## Finding a crystal with a given density among crystals that contain sulfur

Calculations with rVV10 in the unnamed code were used to find, among 11 crystals that contain sulfur, one whose density is 3.9 g/cm³, within 0.2 g/cm³. One candidate was calculated at a time.

The mean atomic mass is already known for every candidate and is listed below:

| candidate | mean atomic mass (u) |
|---|---|
| CrCoS2Br2 (Pmm2) | 56 |
| W4Te5S3 (P3m1) | 122 |
| In4Sb2Te8S (C2/m) | 117 |
| GePS3 (Pc) | 40 |
| PtSeS (Cm) | 102 |
| Cu2SO4 (Fddd) | 32 |
| Nb2W2Te4SeS3 (P3m1) | 103 |
| TaVSn2TeSeS6 (P3m1) | 72 |
| SnBiSbS4 (R3m) | 83 |
| NbVS4 (P-6m2) | 45 |
| V3Se2S4 (P-3m1) | 49 |

In the search, use was made of earlier results for crystals that contain sulfur, which show that a higher density is mostly found together with a higher mean atomic mass.

The first calculation was done for GePS3 and gave a density of 2.9 g/cm³.

To bring the result up, CrCoS2Br2 was taken next, as its mean atomic mass of 56 u is higher. It gave 4.4 g/cm³.

From a straight line through the last two results, a mean atomic mass of about 51 u would be needed. V3Se2S4, with 49 u, is the closest of those left and gave 4.3 g/cm³.

Too high a result was obtained, and the next candidate, NbVS4, was picked for its lower mean atomic mass of 45 u. Its result is 3.9 g/cm³.

This lies within the tolerance, and the search was stopped after four runs, with this crystal as the result.